This search asks which biaxial strain in the (001) plane gives Ni2Pd2SiGe3 (Pm) a density of 8.165 g/cm³, to within 0.005 g/cm³. Each step is a SevenNet-0 calculation in SevenNet 0.13.0. Only the settings -3, -2, -1 and 0 % are available for calculation.

At 0 %, the calculation returns 8.130 g/cm³.

So far the result is too low, and physics points the way: stretching a crystal usually lowers its density. The search therefore tries -2 % and obtains 8.202 g/cm³.

A linear estimate from the last two results points to about -1.0 %. We run the closest setting, -1 %, and get 8.166 g/cm³.

That meets the target of 8.165 g/cm³ within the tolerance, so no further runs are needed.